The question here is which number of layers brings the minimum direct gap of CdI2 (CdI2 type) to 4.148 eV within 0.009 eV, and we address it with PBE0@PBE in GPAW. All structures had previously been relaxed with r2SCAN+rVV10, a different method from the one used for the properties. Because the runs could be performed only at 1, 2, 3 and 4 layers, the search for the wanted value is restricted to these settings.

We begin at 2 layers, which yields 4.213 eV.

Since the value is too high and one point gives no direction, we try 3 layers next, which yields 4.169 eV.

The previous step moved toward the target without reaching it, so we continue to 4 layers, which yields 4.147 eV.

That is close enough to the target of 4.148 eV, and the search is complete after three runs.

The following table summarizes each of the runs described above, listed in the order they were made.

```
layers  minimum direct gap (eV)
2                         4.213
3                         4.169
4                         4.147
```